To find the pressure giving Fe2SeS (P-6m2) a volume per atom of 12.444 Å³ (tolerance 0.020 Å³), a series of LDA calculations was run in SIESTA. Permitted settings for the runs: 0, 2, 4 and 6 GPa.

The search starts at 0 GPa, with a result of 12.716 Å³.

Pressure lowers the volume per atom, and the value so far is too high. The next run accordingly uses 4 GPa and yields 12.441 Å³. This meets the target of 12.444 Å³ within the tolerance, and the search stops here.